To find a crystal among 13 crystals of space group Fm-3m with a maximum zone-centre phonon frequency without LO shift of 652 cm⁻¹ (within 20 cm⁻¹), candidates were calculated one after another at the MACE-MPA-0 level using MACE 0.3.16.

From earlier calculations, the bulk modulus is available for all candidates. These values are listed below.

| candidate | bulk modulus (GPa) |
|---|---|
| Ba2TlRuO6 | 109.65 |
| CaLaBi2O6 | 102.29 |
| Cs2TaNbO6 | 166.24 |
| La2MnGa6 | 60.15 |
| BaNb2PbO6 | 166.87 |
| Ba2YNbO6 | 132.60 |
| LaYAl2O6 | 196.82 |
| Cd6Mo | 76.60 |
| Mg7Mn | 43.38 |
| La2AlRuO6 | 191.99 |
| Ni8CN | 211.09 |
| HfTaPb2O6 | 158.18 |
| TiTaPb2O6 | 157.31 |

The choice among the candidates is guided by earlier results for crystals of space group Fm-3m, in which a higher bulk modulus mostly came with a higher maximum zone-centre phonon frequency without LO shift. A first calculation for Ba2YNbO6 gives 771 cm⁻¹. With the result above the target, we turned to CaLaBi2O6, whose bulk modulus of 102.29 GPa is lower, and found 671 cm⁻¹. The search therefore ends with this crystal, which is the one that was sought.